This search looks for the biaxial strain in the (0001) plane at which the in-plane stress of InSe (P6_3/mmc) equals -0.72 GPa, to within 0.10 GPa. All runs are done with rev-vdW-DF2 in VASP 6.6.1. A run can be set up at -2, -1, +1 and +2 %, but not at any other setting.

A first run at -2 % gives -1.59 GPa. The current result is too low, and more stretching needs more tensile stress. The search therefore continues with +1 %, which gives 0.69 GPa. By a linear estimate from the last two runs, the target lies at about -0.9 %. The next run uses the nearest setting, -1 %, and gives -0.76 GPa. That meets the target within the tolerance, so the search finishes with three runs.